Task: find the biaxial strain in the (0001) plane at which InAgAu3 (P3m1) has an in-plane stress of 1.9 GPa (tolerance 0.4 GPa). Method: LDA, in SIESTA. Restriction: the setting is limited to -2, -1, +1 and +2 %.

Starting at -1 %: -2.1 GPa. The value is too low. Given that more stretching needs more tensile stress, the appropriate next setting is +2 %. The run with +2 % gives 4.1 GPa. Estimate (straight line, last two runs): +0.9 %. Available setting closest to it: +1 %, with 2.1 GPa. This is close enough to the target, and the search ends here after three runs.